We search for the strain along [100] under uniaxial stress at which the transverse strain of Pt4Si3Ge (Pm) reaches 0.494 % within 0.070 %, using LDA calculations in SIESTA. The available settings are limited to -2, -1, +1 and +2 %.

A first run at +1 % gives a value of -0.360 %.

So far the result is too low. From physics, a crystal that is stretched in one direction usually shrinks across it. This points to -1 %, and the run gives 0.356 %.

Since the previous step falls short, we proceed in the same direction to -2 %, which yields 0.712 %.

The search ends without a match. The neighbouring settings -2 % and -1 % bracket the target of 0.494 %, yet both results lie outside the tolerance. -1 % comes closest, at 0.356 %, and a straight line between the two results crosses the target near -1.4 %.